**Tuning the minimum direct gap of Si (diamond) by thickness of a hydrogen-capped film with (110) faces**

For Si (diamond), which thickness of a hydrogen-capped film with (110) faces gives a minimum direct gap of 0.77 eV within 0.03 eV? Calculations with LDA in CP2K decide. Restriction: the setting is limited to 5.8, 9.7, 13.6 and 17.4 Å.

First run, at 13.6 Å: 0.85 eV. The result exceeds the target. To find the direction, a second run is made at 17.4 Å, giving 0.78 eV. The result lies within the tolerance around the target 0.77 eV. The search stops after two runs.